I go through 12 crystals of space group R-3c one by one, calculating the density of states near the Fermi level with PBE in VASP, until one is within 0.030 states/eV per atom of 0.507 states/eV per atom. From earlier calculations I already have the volume per atom of each candidate:

| candidate | volume per atom (Å³) |
|---|---|
| FeBS3 | 13.93 |
| Ag2Cl3 | 23.60 |
| FeCO3 | 9.90 |
| Ag2I3 | 32.93 |
| Zr3O | 18.07 |
| LiWO3 | 10.71 |
| LiBiSe3 | 25.85 |
| KNaBr3 | 33.53 |
| Al | 17.00 |
| Ag2Br3 | 27.26 |
| Mn2S3 | 15.00 |
| ScTiO3 | 11.10 |

For crystals of space group R-3c, earlier results suggest that the density of states near the Fermi level is mostly higher where the volume per atom is larger. I pick candidates on that basis.

For LiWO3, the first candidate, the density of states near the Fermi level is 0.281 states/eV per atom. Too low. I switch to a larger volume per atom, choosing Mn2S3 at 15.00 Å³: 0.516 states/eV per atom. It matches 0.507 states/eV per atom within the tolerance, so this is the crystal I wanted.